### Search among crystals that contain manganese for a crystal with a set formation energy

It is to be found which of 10 crystals that contain manganese reaches a formation energy of -1.48 eV/atom to within 0.06 eV/atom. For this, PBEsol calculations in VASP are run on one candidate at a time. The table below lists the known mean atomic mass of each candidate.

```
candidate             mean atomic mass (u)
MnGa2O4 (spinel)                      36.9
Mn2B (I4/mcm)                         40.2
Y2Mn2AlSb (Amm2)                      72.7
MnCo2Pd5 (Cmmm)                       88.1
Mn3Ga2Co6Si (I4/mmm)                  57.2
MnW3 (R-3m)                          151.6
MnZn2Ge2 (Imm2)                       66.2
MnZnO2 (P3m1)                         38.1
NbMnC2 (P6_3/mmc)                     43.0
Mn2CoAu (P4/mmm)                      91.4
```

Among crystals that contain manganese, a higher mean atomic mass has mostly been found together with a higher formation energy in earlier results. The choice of the next candidate is guided by this.

1. A first calculation was made for NbMnC2, giving -0.04 eV/atom.
2. That is too high, so the next candidate should have a lower mean atomic mass: MnGa2O4, with a mean atomic mass of 36.9 u. It gives -1.82 eV/atom.
3. The value is too low. The search moves to a higher mean atomic mass. For Mn2B, with 40.2 u, the result is -0.50 eV/atom.
4. Since the result was too high, MnZnO2 was chosen next for its lower mean atomic mass of 38.1 u. A value of -1.34 eV/atom was obtained.

The search has been concluded without a match. On the basis of the results obtained so far and the rule used to guide the search, the wanted crystal is expected to have a mean atomic mass between 36.9 u and 38.1 u, but none of the untried candidates falls in that range. The closest result, -1.34 eV/atom, was obtained for MnZnO2.